The biaxial strain in the (001) plane is varied until the volume per atom of SrCoO3 (cubic perovskite) comes to 10.84 Å³, within 0.01 Å³. The runs use PBEsol in VASP. Runs can only be done at -1, -0.5, 0, +0.5 and +1 %.

Starting at 0 %, the calculation gives 10.74 Å³. The current result is too low, and stretching a crystal usually gives it more volume. The search therefore continues with +0.5 %, which gives 10.79 Å³. By a linear estimate from the last two runs, the target lies at about +1.00 %. The next run uses the nearest setting, +1 %, and gives 10.84 Å³. That meets the target within the tolerance, so the search finishes with three runs.